For AlIn2As3 (P3m1), which strain along [11-20] under uniaxial stress gives a volume per atom of 27.28 Å³, to within 0.02 Å³? Calculations with MACE-MPA-0, run in MACE, will tell us. The set of available settings is limited to -3.6, -2.4, -1.2 and 0 %.

At -2.4 %, the first calculation gives 27.14 Å³.
Our value is too low. It is known that stretching a crystal usually gives it more volume, so the search continues with 0 %. This gives 27.40 Å³.
From a straight line through the two most recent points, the target lies near -1.1 %. At -1.2 %, the nearest available setting, the result is 27.28 Å³.
The target of 27.28 Å³ is met within the tolerance, and the search ends here.